For Ta3NbO10 (Pm), the aim is a density of 5.431 g/cm³, within 0.020 g/cm³, by adjusting the biaxial strain in the (001) plane. Each run is calculated with LDA in the unnamed code. Runs could be performed at 0, +1.2, +2.4 and +3.6 % and at no other settings.

The initial run at 0 % yields 5.676 g/cm³. The value so far is too high. Since stretching a crystal usually lowers its density, the next setting is +1.2 %, which gives 5.562 g/cm³. A straight line through the last two runs reaches the target at about +2.6 %. The nearest available setting, +2.4 %, gives 5.430 g/cm³. The search thus ends after three runs, the target of 5.431 g/cm³ being met within the tolerance.

The following table gives all runs in the order of their execution.

| strain (%) | density (g/cm³) |
|---|---|
| 0 | 5.676 |
| 1.2 | 5.562 |
| 2.4 | 5.430 |